The aim was to find the pressure that brings the lattice parameter a of Si3Ge3N8 (Pm) to 7.79 Å, within 0.01 Å. I calculated it with PBEsol in the unnamed code. My runs can be set up at 0, 2, 4 and 6 GPa and nowhere else.

A first calculation at 6 GPa gives 7.74 Å. The current value is too low. From physics, pressure usually shortens the lattice parameters. The next setting is therefore 2 GPa, and there the value is 7.79 Å. That result lies close enough to the target of 7.79 Å, and the search stops after two runs.